# Finding the biaxial strain in the (001) plane that gives MgZnTe2 (P-4m2) a chosen density

For MgZnTe2 (P-4m2), we look for the biaxial strain in the (001) plane at which the density comes to 4.58 g/cm³, within 0.01 g/cm³. Each run is a calculation with PBEsol in VASP 6.6.1. Calculations are available only at the following settings: 0, +1, +2 and +3 %.

A first run at 0 % yields 4.68 g/cm³. The value so far is too high. Since stretching a crystal usually lowers its density, the next setting should lie on the side this indicates, so we try +2 %. It gives 4.61 g/cm³. A linear estimate from the last two runs puts the target at about +2.9 %. The nearest setting we can use is +3 %, and it gives 4.58 g/cm³. This lies close enough to the target, and we stop here.